### Determination of the share of Al replaced by Ga at which AlAgS2 (P3m1) attains a specified Debye temperature

For AlAgS2 (P3m1), the share of Al replaced by Ga is to be found at which the Debye temperature equals 303.58 K within 6.00 K. Runs are made with HSE06 in VASP 6.6.1. No settings other than 0, 33.3, 66.7 and 100 % are available for runs.

Starting at 33.3 %, the calculation yields 321.52 K. As the result is too high and a single run does not indicate the direction, a second calculation is performed at 66.7 %, yielding 291.01 K. A setting that meets the tolerance is not found. The target, 303.58 K, is bracketed by the results for the neighbouring settings 33.3 % and 66.7 %. The closer of these is 66.7 %, which gives 291.01 K. An estimate of about 53 % for the setting that would reach the target is obtained by linear interpolation.